The search concerns 10 crystals of space group Cm that contain phosphorus, of which one with an estimated Vickers hardness of 4.77 GPa (within 0.40 GPa) is wanted. Each estimated Vickers hardness is calculated separately with PET-OMat-S in UPET. Values of the mean nearest-neighbour distance, obtained in earlier calculations, are given for each candidate in the following table.

| candidate | mean nearest-neighbour distance (Å) |
|---|---|
| Al5Sb3AsP | 2.5160 |
| InB4P5 | 2.0299 |
| Al2Ga3SbAs3P | 2.4682 |
| Ga3In2As3P2 | 2.4665 |
| Ga5InAs5P | 2.4706 |
| Al6PN5 | 1.9385 |
| GaB4P5 | 2.0099 |
| Ga3SbAsP | 2.4621 |
| Al4AsP3 | 2.3948 |
| AlGa2In2As4P | 2.4937 |

Earlier results for crystals of space group Cm that contain phosphorus show that a larger mean nearest-neighbour distance mostly goes with a lower estimated Vickers hardness. This is used to guide the choice.

InB4P5 is calculated first and yields 14.36 GPa. Since the target has been exceeded, Al5Sb3AsP is chosen for its larger mean nearest-neighbour distance of 2.5160 Å, and it gives 5.00 GPa. With this result, the search is concluded. This crystal meets the target.